The goal is an ionisation energy of 5.444 eV, within 0.040 eV, among 9 films that contain indium. We calculate candidates one by one with HSE06 in VASP. All structures come from a prior relaxation with r2SCAN.

Previous calculations supply the band gap for all candidates. We list them here.

| candidate | crystal structure | film | band gap (eV) |
|---|---|---|---|
| In5Sb2As3(100) | I-4m2 | 8.9 Å | 1.2 |
| Al2GaInSb4(010) | Cm | 8.8 Å | 1.3 |
| GaIn3Te2Se2(100) | C2 | 4.1 Å | 2.1 |
| InAgSe2(110) | I-42d | 4.3 Å | 2.8 |
| AlIn2SbP2(010) | Imm2 | 8.6 Å | 1.2 |
| In4CdP4Se(11-20) | R3m | 4.2 Å | 2.5 |
| GaIn3Sb2As2(010) | Cm | 8.8 Å | 1.4 |
| Al3InN4(010) | Cm | 4.8 Å | 2.2 |
| In5AsP3N(010) | Imm2 | 6.1 Å | 0.7 |

The choice of candidates follows earlier results for films that contain indium, in which those with a larger band gap mostly show a higher ionisation energy. We begin with Al3InN4(010) and obtain an ionisation energy of 5.886 eV. We need a lower result, so we take GaIn3Sb2As2(010), with a smaller band gap of 1.4 eV. The calculation gives 5.113 eV. Since the value is too low, we try GaIn3Te2Se2(100), which has a larger band gap (2.1 eV). It gives 5.721 eV. The search ends here without a match. The results so far and the search rule place the wanted crystal at a band gap between 1.4 eV and 2.1 eV, but none of the untried candidates falls in that range. The closest result is that of GaIn3Te2Se2(100), at 5.721 eV.